The task is to find the biaxial strain in the (0001) plane at which WS2 (P6_3/mmc) has a density of 7.495 g/cm³, to within 0.030 g/cm³. The calculations use PBE+D3(BJ) in the unnamed code. Only the following settings are available for runs: -1.5, 0, +1.5 and +3 %.

The first run, at 0 %, gives 7.873 g/cm³.

Because stretching a crystal usually lowers its density, a result that is too high points toward +3 %. Running at +3 %, we obtain 7.490 g/cm³. That is within the tolerance, and the search is complete.